Search among crystals that contain yttrium for a crystal with a set formation energy

The question addressed is which of 14 crystals that contain yttrium has a formation energy of -3.3745 eV/atom, within 0.1000 eV/atom. The formation energy is calculated one candidate at a time with SevenNet-l3i5 in SevenNet 0.13.0.

Below, the candidates are listed together with their mean nearest-neighbour distance, known from earlier calculations.

| candidate | structure | mean nearest-neighbour distance (Å) |
|---|---|---|
| Y2ZnPt | P4/mmm | 3.056 |
| YNbCd2O6 | Fm-3m | 2.205 |
| CaYAsS | P4/mmm | 2.887 |
| LaYAl2O6 | R32 | 2.005 |
| YSc4GaN6 | P2/m | 2.238 |
| YAl6InO12 | P1 | 1.837 |
| YSc2In2N5 | Imm2 | 2.305 |
| Ho3YN4 | Pm-3m | 2.445 |
| YGaIn2N4 | I-4 | 2.080 |
| GdY5 | Amm2 | 3.550 |
| YTaO4 | C2/c | 1.978 |
| LaYSc2O6 | P3m1 | 2.189 |
| LuYMgO4 | I4mm | 2.023 |
| LaLuY2O6 | Pm | 2.276 |

Earlier results for crystals that contain yttrium show that those with a larger mean nearest-neighbour distance mostly have a higher formation energy. This trend is used to guide the choice of candidates.

A first calculation was made for Y2ZnPt, giving -0.8308 eV/atom.

The last result lies above the target, which points to a crystal with a smaller mean nearest-neighbour distance. LaYAl2O6, at 2.005 Å, produces -3.2868 eV/atom.

This is the crystal that was looked for, and no further candidates are examined. In total, two runs were required.